The task was to identify which of 10 crystals that contain aluminium has a formation energy of -0.68 eV/atom within 0.09 eV/atom. The formation energy was computed successively for individual candidates with MACE-MPA-0 in MACE. The mean nearest-neighbour distance of each candidate, known from earlier calculations, is listed in the following table.

```
candidate,structure,mean nearest-neighbour distance (Å)
AlPd,CsCl type,2.6517
Lu2ScAlO6,P-6m2,2.0096
AlCl3,R-3c,2.3649
AlB4PN4,R3m,1.6088
Al2AsN,P3m1,2.0514
Nb3AlCuMo3,R3,2.5854
Sc2AlGaSb4,P3m1,2.7273
Al3BiAsP,Imm2,2.4829
Al2Ga3As4N,R3m,2.3300
Al2Ga2SiGeO10,P1,1.7644
```

Earlier results for crystals that contain aluminium show that those with a larger mean nearest-neighbour distance mostly have a higher formation energy. This trend was used to guide the choice among the candidates. For Al2Ga3As4N, the first candidate, the calculation yields -0.26 eV/atom. To lower the result, we selected a crystal with a smaller mean nearest-neighbour distance: Al2AsN, at 2.0514 Å. Its calculation yields -0.68 eV/atom. The result lies within the tolerance, and this crystal is therefore the one sought.